# Thickness of a hydrogen-capped film with (11-20) faces as a handle on the electron affinity of Si3Sn (P3m1)

What we want is the thickness of a hydrogen-capped film with (11-20) faces at which Si3Sn (P3m1) has an electron affinity of 2.83 eV, give or take 0.03 eV. To find it, we run HSEsol calculations in the unnamed code. One thing to keep in mind is that the structures were relaxed beforehand with a different method, r2SCAN. Our options for the calculation are 4, 6, 8 and 10 Å. Any answer has to be one of these.

Our first run is at 8 Å, and it returns 3.02 eV. Too high, then. With a single point there's no telling which direction helps, so we try 4 Å and get 2.52 eV.

So the target lies between the results at 4 Å and 8 Å, and we try 6 Å, in between. That gives 2.84 eV. Here the result is inside the tolerance, and the search is done after three runs.